## Which of the crystals that contain vanadium has the desired maximum zone-centre phonon frequency without LO shift

Which of 14 crystals that contain vanadium has a maximum zone-centre phonon frequency without LO shift of 752 cm⁻¹, within 20 cm⁻¹? To answer this, PBEsol calculations are run in VASP 6.6.1 on one candidate after another. The mean nearest-neighbour distance of each candidate, known from earlier calculations, is listed in the table below.

```
candidate  structure  mean nearest-neighbour distance (Å)
VPt           P4/mmm                               2.6693
VRu        CsCl type                               2.5719
VP         NiAs type                               2.3699
VGa2          P6/mmm                               2.5370
VPt2            Immm                               2.6734
ZrVGe2        P4/mmm                               2.5992
V4SiC3      P6_3/mmc                               2.0894
VAlC2         P6_3mc                               1.9012
LuVS4       I4_1/amd                               2.2222
NbVMo2          P2/m                               2.6693
TaV3C4         Pm-3m                               2.1125
V3CN2           Amm2                               1.9257
LuYV2O8          I-4                               1.8253
TiVC2         P4/mmm                               2.0982
```

Earlier results for crystals that contain vanadium indicate that a larger mean nearest-neighbour distance mostly goes together with a lower maximum zone-centre phonon frequency without LO shift. The choice of candidates was based on this.

Starting with VRu, the calculated maximum zone-centre phonon frequency without LO shift is 91 cm⁻¹.

This is too low, so a crystal with a smaller mean nearest-neighbour distance is tried next: LuYV2O8, whose mean nearest-neighbour distance is 1.8253 Å. It gives 827 cm⁻¹.

A straight line through the last two results puts the target at a mean nearest-neighbour distance of about 1.9014 Å. Of the remaining candidates, VAlC2 comes nearest, with 1.9012 Å, and it gives 839 cm⁻¹.

Against the rule of thumb, VAlC2 lies further from the target than the previous candidate. Evidently the mean nearest-neighbour distance is not all that counts, and further candidates are considered. Since the result lies above the target, the next candidate should have a larger mean nearest-neighbour distance. This is V3CN2, with 1.9257 Å, and its calculation gives 743 cm⁻¹.

This crystal is therefore the one that was sought, found after four runs.